Matching a chosen band gap within crystals that contain magnesium

A band gap of 2.458 eV, to within 0.100 eV, is wanted from among 10 crystals that contain magnesium. The band gap is worked out in SIESTA with LDA, one crystal at a time.

The mean nearest-neighbour distance of every candidate is already known from earlier calculations. The values are these.

```
candidate	mean nearest-neighbour distance (Å)
Mg7ZnTe2Se6 (Amm2)	2.55
Mg2Cd2TeS3 (Pmmm)	2.66
MgGaInO4 (R3m)	1.98
MgV3Cu3Pd (P4mm)	2.54
MgPbF4 (P4/mmm)	2.25
MgGeO3 (C2/c)	1.81
KMgAs (P4/nmm)	2.92
Mg2ZnO3 (I4/mmm)	2.09
Mg4Se3S (P-6m2)	2.56
Mg2TeS (I-42d)	2.53
```

In earlier results for crystals that contain magnesium, the band gap was mostly smaller where the mean nearest-neighbour distance was larger. This rule, limited to crystals that contain magnesium, informs the selection.

Mg2ZnO3 is calculated first and gives 2.682 eV. That is too high, so next comes a crystal with a larger mean nearest-neighbour distance: MgPbF4, at 2.25 Å. It gives 3.491 eV. The result for MgPbF4 moved away from the target, against the rule of thumb. So mean nearest-neighbour distance is not all that counts. The search continues. Since the value is too high, Mg7ZnTe2Se6 is chosen for its larger mean nearest-neighbour distance of 2.55 Å. Its result is 1.817 eV. Joining the last two points with a straight line gives a mean nearest-neighbour distance near 2.44 Å. Mg2TeS, with 2.53 Å, is nearest among the rest and gives 2.523 eV. Having found the crystal that meets the target, the search stops after four runs.